The aim is to find the strain along [010] under uniaxial stress at which the minimum direct gap of In2SiGeO7 (Cm) reaches 4.319 eV, within 0.006 eV. This is determined with HSE06@PBE calculations in GPAW. The geometries were taken from earlier relaxations with PBEsol. Runs are available at -2, -1, 0, +1 and +2 % and at no intermediate or further settings.

The first run, at +2 %, gives 4.206 eV. With the first run at the edge of the range giving too low a value, the search could only move in one direction. +1 % was therefore used next and gave 4.240 eV.

A linear estimate based on the last two runs gives -1.3 %. This is rounded to the nearest available setting, -1 %, which gives 4.299 eV. Drawing a straight line through the last two points puts the target near -1.7 %. The run at -2 %, the nearest available setting, gives 4.321 eV. The target is reached at -2 %, where the value is 4.321 eV.

The runs described above are listed in the following table in order of execution.

| strain (%) | minimum direct gap (eV) |
|---|---|
| 2 | 4.206 |
| 1 | 4.240 |
| -1 | 4.299 |
| -2 | 4.321 |